The task is to find, among 12 films with (010) faces that contain oxygen, one with an electron affinity within 0.1 eV of 1.5 eV. Each candidate requires a separate PBE calculation in VASP 6.6.1.

For each candidate, the band gap is available from earlier calculations. The values are these:

```
candidate     crystal structure    film  band gap (eV)
LiNO2(010)                 Imm2  12.9 Å          1.894
Sr2HfO4(010)               Pbam  10.3 Å          2.866
AlInO3(010)                  Cc  12.3 Å          2.064
NbAlO4(010)                Cmmm   9.9 Å          1.449
TeO2(010)            P2_12_12_1  10.2 Å          2.909
VInO4(010)                 P2/c  17.2 Å          1.619
Cd2SnO4(010)               Pbam   5.1 Å          0.906
HfGeN2O(010)                 Cc   6.2 Å          1.816
ScHO2(010)                 Pnma   4.9 Å          3.329
RbAlO2(010)              Pna2_1   4.0 Å          2.178
HfSn3O8(010)               Cmmm   6.9 Å          1.671
SiCO4(010)                   Cc  11.7 Å          3.063
```

Rule from earlier results, limited to films with (010) faces that contain oxygen: a larger band gap mostly goes with a smaller electron affinity. This rule guides the choice.

Starting with Cd2SnO4(010), the calculated electron affinity is 4.7 eV. The result exceeds the target. The next candidate has a larger band gap: RbAlO2(010) (2.178 eV), giving 2.0 eV. Too high. Next: Sr2HfO4(010), with a larger band gap (2.866 eV). Result: 1.5 eV. This crystal is the one sought, and the search ends after three runs.